## Matching a set substitution energy among point defects in crystals that contain platinum

The question is which of 9 point defects in crystals that contain platinum reaches a substitution energy of -2.693 eV, within 0.050 eV. Candidates are calculated one after another using r2SCAN in the unnamed code.

From earlier calculations, change in volume per atom for each candidate is as follows.

| candidate | crystal structure | defect | change in volume (%) |
|---|---|---|---|
| Al3Pt2 | P-3m1 | Pb-doped, cell of 45 atoms | 1.6 |
| Pt | fcc | Mg-doped, cell of 27 atoms | -0.2 |
| CuPt | R-3m | Ag-doped, cell of 32 atoms | 0.4 |
| Rb2PtCl6 | Fm-3m | Cs-doped, cell of 36 atoms | 1.4 |
| ThLaPt4Si4 | Cmmm | Ga-doped, cell of 30 atoms | 1.2 |
| Ti3PtSi4 | Pm | Ta-doped, cell of 32 atoms | 0.3 |
| Pt3Rh | P4/mmm | Pd-doped, +2.4% biaxial strain in the (001) plane, cell of 32 atoms | -0.1 |
| CoPtO2 | R-3m | F-doped, cell of 28 atoms | 1.3 |
| BaPtSi3 | I4mm | Pd-doped, cell of 25 atoms | 0.3 |

Guide for the choice: in earlier results for point defects in crystals that contain platinum, change in volume per atom and substitution energy mostly rise together, a larger change in volume per atom with a higher substitution energy.

The first candidate is Ga-doped ThLaPt4Si4. Its substitution energy comes out as 0.110 eV.

That is too high, so the next candidate should have a smaller change in volume per atom: Pd-doped Pt3Rh, with -0.1 %, which gives 0.034 eV.

Since the value is too high, Mg-doped Pt is tried next for its smaller change in volume per atom of -0.2 %. It gives -2.717 eV.

The search ends here, with this crystal as the answer.